Screening crystals that contain platinum for a target volume per atom

Question: which of 9 crystals that contain platinum has a volume per atom of 11.817 Å³, within 0.300 Å³? The volume per atom is calculated for one candidate at a time with rev-vdW-DF2 in VASP.

Known values of mean atomic mass for all candidates are given in the following table.

```
candidate           mean atomic mass (u)
Ni4Cu5Pt (P4/mmm)                   74.8
PtSnSe2S2 (P2_1/m)                  89.3
Pt4TeSe7 (Cm)                      121.7
MnPtAs (P4_2/mmc)                  108.3
Pt3Te2Se2S2 (P3m1)                 118.1
Pt2Se3S (P2_1/m)                   109.9
PtWTe2Se2 (Pm)                     132.0
CrPtTe4 (P2/m)                     126.2
Pt3WTe8 (Imm2)                     149.2
```

Earlier results for crystals that contain platinum show that those with a higher mean atomic mass mostly have a larger volume per atom. This guides the choice of candidates.

1. Pt3WTe8 was calculated first and gives 26.163 Å³.
2. That is too high, so a crystal with a lower mean atomic mass is next: Ni4Cu5Pt, with a mean atomic mass of 74.8 u. It gives 11.658 Å³.

This is the crystal the search was looking for, so it ends here.